**Crystals of space group Pmn2_1: search for a given minimum direct gap**

We searched 9 crystals of space group Pmn2_1 for one with a minimum direct gap of 2.3 eV (within 0.2 eV). Candidates were calculated one after another with GLLB-SC in GPAW. Before these calculations, all structures had already been relaxed with PBE. We used the known mean atomic mass of the candidates, listed here.

```
candidate	mean atomic mass (u)
GaAlP2	39.7
GaAlAs2	61.6
Si2Ge3Sn	65.5
ZnCdTe2	108.2
In2SeS	85.2
BaCaH4	30.2
SrCaH4	22.0
CdSO4	34.7
GaInAsP	72.6
```

Earlier results had shown that, for crystals of space group Pmn2_1, the mean atomic mass and minimum direct gap mostly move in opposite directions, a higher mean atomic mass going with a smaller minimum direct gap. This informed the choice. First calculated was SrCaH4, with a minimum direct gap of 6.6 eV. This was too high, so a crystal with a higher mean atomic mass came next: GaInAsP, whose mean atomic mass is 72.6 u. It gave 0.8 eV. A straight line through the last two results put the target at a mean atomic mass of about 59.5 u. The nearest remaining candidate was GaAlAs2 (61.6 u), which gave 1.8 eV. The result fell short of the target, so we went to GaAlP2, whose mean atomic mass of 39.7 u is lower. It gave 2.5 eV. This crystal met 2.3 eV, which ended the search after four runs.